We determine at what biaxial strain in the (110) plane the density of SiGe (zinc blende) comes to 4.02 g/cm³ within a tolerance of 0.01 g/cm³. The calculations are carried out with LDA in VASP 6.6.1. The setup permits computations at -1, 0, +1 and +2 %, and no further settings are included in the series.

At 0 %, the starting point of the search, the result is 3.96 g/cm³.

As the current result is too low and stretching a crystal usually lowers its density, the search continues on the side this indicates, with −1 %. That run gives 4.02 g/cm³. Since this falls inside the tolerance, the search ends, after two runs in total.